We calculate the effective hole mass of 15 crystals that contain cadmium one by one with PBEsol in GPAW with local orbitals until one reaches 0.32 mₑ within 0.01 mₑ.

For each candidate, the minimum direct gap is already known from earlier calculations:

```
candidate	structure	minimum direct gap (eV)
Mg3CdSe3S	R3m	1.957
Cd3HgSeS3	P3m1	0.360
MgCd2Te2S	I-4m2	1.084
MgCd2Te2Se	P3m1	0.799
BeCd2Se3	I-4m2	1.025
Al2CdTe2Se2	C2	1.556
ZnCd2Se3	I-4m2	0.645
CdPbTeSe	P3m1	1.100
Cd4Te2SeS	Cm	0.427
Be3CdSe3S	R3m	2.646
ZnCd2SeS2	Imm2	1.049
BeCd2Te2S	I-4m2	0.954
BeCdSeS	P3m1	0.947
Zn2CdSeS2	Imm2	1.188
Zn3CdSe3S	R3m	1.117
```

The search relies on earlier results for crystals that contain cadmium, in which a larger minimum direct gap mostly comes with a larger effective hole mass.

The first candidate is ZnCd2Se3, and its effective hole mass comes out at 0.16 mₑ. We are below the target and move to a larger minimum direct gap: Al2CdTe2Se2, at 1.556 eV, yields 0.32 mₑ. The result identifies this crystal as the one sought, which completes the search.